Using the unnamed code with r2SCAN, we looked for the pressure at which Si4SnC5 (P3m1) attains a lattice parameter a of 3.1670 Å, accepting results within 0.0020 Å. Runs are available at 0, 1.5, 3 and 6 GPa and at no other settings.

Beginning at 0 GPa, we find 3.1758 Å.

The value so far is too high. Since pressure usually shortens the lattice parameters, the next run moved to 1.5 GPa, which gave 3.1678 Å. That result lies within the tolerance, and no further runs were needed. The search took two runs in total.